The question is which number of layers brings the band gap of SnO (Pmn2_1) to 2.017 eV, within 0.050 eV. Calculations with PBE+D3(BJ) in GPAW 26.7.0 answer it. The available settings are 1, 2, 3 and 4 layers. No others can be run.

At 3 layers, the first result is 1.658 eV.

Too low. A probe at 2 layers is needed to find the direction. It yields 1.999 eV.

This matches the target within the tolerance. The search ends here.